### Screening point defects in crystals that contain phosphorus for a chosen value of defect formation energy

Among 9 point defects in crystals that contain phosphorus, we look for one whose defect formation energy is 6.58 eV, allowing 0.20 eV. Each candidate's defect formation energy is calculated in turn using r2SCAN in GPAW 26.7.0. The following table gives the maximum shift of a host atom of every candidate, as found in earlier calculations.

```
candidate	crystal structure	defect	max. shift of a host atom (Å)
In2AsP	R3m	In-on-P antisite, cell of 28 atoms	0.212
AlIn2SbP2	Imm2	P vacancy (next to 2 Al and 2 In), cell of 29 atoms	0.644
Al2AsP	R3m	Li interstitial, cell of 29 atoms	0.061
AlP	wurtzite	P-on-Al antisite, cell of 36 atoms	0.057
B2AsP	P-4m2	P interstitial, cell of 33 atoms	0.977
B2PN	P3m1	P vacancy, cell of 35 atoms	0.315
Al4As3P	R3m	P-on-As antisite (site 1 of 3), cell of 32 atoms	0.065
B6P	R-3m	P vacancy, cell of 27 atoms	0.068
KLi2PS4	I-42m	Li-on-P antisite, cell of 32 atoms	0.923
```

Earlier results for point defects in crystals that contain phosphorus show that those with a larger maximum shift of a host atom mostly have a higher defect formation energy, and we use this to guide the choice of the next candidate.

1. Beginning with the P vacancy in AlIn2SbP2, we find a defect formation energy of 3.47 eV.
2. The value is too low. A larger maximum shift of a host atom should help, so we take the P interstitial in B2AsP, whose maximum shift of a host atom is 0.977 Å, and obtain 6.72 eV.

This crystal satisfies the target of 6.58 eV, which ends the search.